Search for the pressure that yields a target minimum direct gap in AgPN2 (I-42d)

The pressure at which the minimum direct gap of AgPN2 (I-42d) reaches 2.69 eV, within 0.02 eV, is determined from PBEsol calculations performed with VASP 6.6.1. No settings other than 0, 4, 8, 12 and 16 GPa were available for the calculations.

A value of 2.65 eV results from the initial calculation at 0 GPa. The value from the first run at an extreme setting was found to be too low, which left settings on one side only. 4 GPa was taken next and gave 2.74 eV. No setting meets the tolerance. The neighbouring settings 0 GPa and 4 GPa give results either side of the target of 2.69 eV, but neither lies close enough. The nearer is 0 GPa, with 2.65 eV, and a straight line between the two results reaches 2.69 eV at about 1.8 GPa.